Selection of a crystal with a target density of states near the Fermi level from crystals of space group P-6m2 that contain iodine

Which of 10 crystals of space group P-6m2 that contain iodine has a density of states near the Fermi level of 0.72 states/eV per atom, within 0.02 states/eV per atom? The candidates are calculated one by one with LDA in SIESTA 5.4.2.

The known mean atomic masses of the candidates are listed in the table below.

| candidate | mean atomic mass (u) |
|---|---|
| WAsI | 129 |
| WMoBi2I2 | 159 |
| TaSbP2I2 | 103 |
| Sn2SbI | 122 |
| WMoSb2I2 | 130 |
| NbSbP2I2 | 88 |
| WMoAs2I2 | 114 |
| NbBi2SbI2 | 148 |
| WSbI | 144 |
| TaAsI | 128 |

For crystals of space group P-6m2 that contain iodine, earlier results indicate that the density of states near the Fermi level is mostly higher where the mean atomic mass is higher. The choice of the next candidate follows this.

For TaSbP2I2, the first candidate, the calculated density of states near the Fermi level is 0.43 states/eV per atom.

The result lies below the target. Moving to a higher mean atomic mass, the next candidate is TaAsI, at 128 u, and it gives 0.52 states/eV per atom.

As the value falls short of the target, the next candidate is chosen with a higher mean atomic mass. This is NbBi2SbI2 (148 u), which yields 0.72 states/eV per atom.

The search is complete, since this crystal meets the target, 0.72 states/eV per atom.